# The biaxial strain in the (0001) plane at which WMo3Se8 (P-6m2) reaches a target mean nearest-neighbour distance

For WMo3Se8 (P-6m2), we search for the biaxial strain in the (0001) plane that gives a mean nearest-neighbour distance of 2.505 Å within 0.001 Å. The calculations use LDA in Quantum ESPRESSO. Only the settings 0, +0.5, +1 and +1.5 % are open to calculation.

The search begins at +1 %, where the result is 2.511 Å. The value so far is too high. Since stretching a crystal usually moves its atoms apart, the next run moves to +0.5 %, which gives 2.508 Å.

A straight line through the last two runs reaches the target at about 0.00 %. The nearest available setting is 0 %, and it gives 2.505 Å. This is close enough to the target of 2.505 Å, which ends the search after three runs.